**Finding a crystal with a given density among crystals of space group Pm-3m**

Using VASP 6.6.1 with r2SCAN, we calculate the density of 15 crystals of space group Pm-3m one at a time, until one reaches 6.250 g/cm³ within 0.200 g/cm³.

For guidance, the known mean atomic mass of every candidate is listed here.

| candidate | mean atomic mass (u) |
|---|---|
| Sc4AsP3 | 43 |
| K4ICl3 | 49 |
| Al4P3N | 27 |
| Al8Pt5Ru3 | 93 |
| La4SeS3 | 91 |
| Y3TlC | 97 |
| Ga4N | 59 |
| Cd3SnS4 | 73 |
| Sn | 119 |
| Sn3PbS4 | 86 |
| Cd4Te3S | 108 |
| Nb15Ga | 91 |
| NiIr3Si8 | 72 |
| ScSn3As4 | 88 |
| Y3InP4 | 63 |

Earlier results for crystals of space group Pm-3m show that those with a higher mean atomic mass mostly have a higher density. This guides the choice of candidates.

For Sc4AsP3, the first candidate, the result is 3.739 g/cm³. The value lies below the target. Next is NiIr3Si8, whose mean atomic mass of 72 u is higher, and it gives 8.117 g/cm³. A straight line through the last two results puts the target at a mean atomic mass of about 60 u. Of the candidates left, Ga4N comes nearest with 59 u, and it gives 6.140 g/cm³. This crystal is the one sought, so the search ends after three runs.